The effective electron mass of 9 crystals that contain aluminium is calculated one candidate at a time, with PBE in VASP 6.6.1, until one comes within 0.020 mₑ of 0.143 mₑ.

The table below lists the minimum direct gap of each candidate as obtained in earlier calculations.

```
candidate         minimum direct gap (eV)
AlGa2TlP4 (Pm)                        0.7
Al2SnO5 (P-1)                         2.3
La2TaAlO7 (Cmmm)                      0.7
La2LuAlO6 (P3m1)                      2.6
Al3InN4 (Pm-3m)                       3.1
AlNi2SbO6 (R3)                        0.9
AlB4N5 (R3m)                          3.9
Al2Cu2Se3S (C2)                       1.0
Al2InSb2As (Cm)                       0.4
```

Earlier results for crystals that contain aluminium show that a larger minimum direct gap mostly goes with a larger effective electron mass. This tendency guided the choice of candidates.

For the first candidate, Al3InN4, the effective electron mass comes out as 0.346 mₑ. This result is too high, so a crystal with a smaller minimum direct gap is taken next: Al2SnO5, with 2.3 eV. It gives 0.344 mₑ. To lower the result, a candidate with a smaller minimum direct gap is selected: Al2Cu2Se3S (1.0 eV), giving 0.136 mₑ. Its value lies within the tolerance, and it is thus the crystal sought.